Goal: a melting point of 781 K, to within 40 K. The candidates are 13 crystals that contain germanium. PBEsol calculations in VASP 6.6.1 are run for one at a time. Melting points come from a machine-learned potential, with a correction to PBEsol. The formation energy of every candidate is known from earlier calculations. Here they are.

```
candidate     structure  formation energy (eV/atom)
RhGe              P2_13                       -0.55
NiGe               Pnma                       -0.37
RuGe              P2_13                       -0.31
BaGe4            I4/mmm                       -0.30
ZnGeP2            I-42d                       -0.21
ZnGeAs2           I-42d                       -0.13
MoGe              P2_13                       -0.18
Cu2HgGeS4         I-42m                       -0.33
PdGe2            I4/mcm                       -0.23
CdGeP2            I-42d                       -0.09
Ca2Ge      antifluorite                       -0.61
Mg2Ge      antifluorite                       -0.29
CdGeAs2           I-42d                       -0.05
```

Among crystals that contain germanium, a higher formation energy mostly goes with a lower melting point. Earlier results show this. We use it to pick the next candidate.

We start with Mg2Ge. The result is 1103 K.

That is too high. So a crystal with a higher formation energy comes next: ZnGeAs2, whose formation energy is -0.13 eV/atom. It gives 862 K.

Draw a straight line through the last two results. It reaches the target near a formation energy of -0.08 eV/atom. The closest remaining candidate is CdGeP2 (-0.09 eV/atom), which gives 800 K.

It meets the tolerance. This crystal is the answer, found after three runs.